# Selecting a candidate by maximum instantaneous d-shell moment from crystals that contain carbon

To find which of 10 crystals that contain carbon reaches a maximum instantaneous d-shell moment of 1.68 μB (within 0.01 μB), candidates were run one by one with PBEsol+DMFT in w2dynamics. The crystal structures had been relaxed with r2SCAN before these calculations. The calculations assume a paramagnet at 600 K.

Earlier calculations give the maximum lasting d-shell moment for every candidate, as listed below.

```json
[
  {"candidate": "Nb2Mo2CN3", "structure": "P3m1", "max. lasting moment of a d shell (μB)": 0.069},
  {"candidate": "MoSi3C4", "structure": "P3m1", "max. lasting moment of a d shell (μB)": 0.150},
  {"candidate": "TiSi2C3", "structure": "P3m1", "max. lasting moment of a d shell (μB)": 0.029},
  {"candidate": "MoSiC2", "structure": "P6_3mc", "max. lasting moment of a d shell (μB)": 0.131},
  {"candidate": "TiNbWC3", "structure": "P3m1", "max. lasting moment of a d shell (μB)": 0.056},
  {"candidate": "MoC", "structure": "P6_3/mmc", "max. lasting moment of a d shell (μB)": 0.099},
  {"candidate": "VSiC2", "structure": "R3m", "max. lasting moment of a d shell (μB)": 0.205},
  {"candidate": "ZrNbWC3", "structure": "P3m1", "max. lasting moment of a d shell (μB)": 0.000},
  {"candidate": "HfNbWC3", "structure": "P3m1", "max. lasting moment of a d shell (μB)": 0.045},
  {"candidate": "HfMo2C3", "structure": "P-3m1", "max. lasting moment of a d shell (μB)": 0.109}
]
```

Within crystals that contain carbon, the maximum lasting d-shell moment and the maximum instantaneous d-shell moment have tended to rise together: those with a larger maximum lasting d-shell moment mostly have a larger maximum instantaneous d-shell moment. This informs the choice.

Starting with MoSi3C4 gives a maximum instantaneous d-shell moment of 1.74 μB. The value is above target. A smaller maximum lasting d-shell moment should help, so HfMo2C3 (maximum lasting d-shell moment 0.109 μB) was run next and gives 1.74 μB. Too high. Moving to a smaller maximum lasting d-shell moment, the next candidate is Nb2Mo2CN3 (0.069 μB), which gives 1.68 μB. Target of 1.68 μB met. This crystal is the one the search was after.